## Finding the strain along [010] under uniaxial stress at which TiTa2Nb3C6 (Pm) has the wanted mean nearest-neighbour distance

At which strain along [010] under uniaxial stress does TiTa2Nb3C6 (Pm) reach a mean nearest-neighbour distance of 2.1793 Å, within 0.0008 Å? We settle this with PBEsol calculations done in VASP. The available settings are -3.6, -2.4, -1.2 and 0 %, and any answer must come from this list.

The first run, at 0 %, gives 2.1953 Å.

Our current value was too high. Physics helps here: stretching a crystal usually moves its atoms apart. That fixes the side of the next setting, -1.2 %, and the run there gave 2.1935 Å.

Since the last step did not go far enough, the next setting is -2.4 %, further in the same direction, with a result of 2.1871 Å.

Drawing a straight line through the last two results puts the target at roughly -3.9 %. The next run was therefore at -3.6 %, the nearest available setting, and gives 2.1797 Å.

That meets the target of 2.1793 Å within the tolerance, which ends the search after four runs.